The aim was a uniaxial stress of 1.925 GPa for Al4GaP4N (Imm2), with a tolerance of 0.200 GPa, reached by varying the strain along [001] under uniaxial stress. All runs were done in UPET at the PET-OMat-S level. Runs were available for -2, -1, +1 and +2 %, and only for these.

The search began at −1 %, which gave −0.819 GPa.
The value so far was too low. Because more stretching needs more tensile stress, the next run used +2 %, which gave 1.838 GPa.
This lay close enough to 1.925 GPa, and the search was ended after two runs.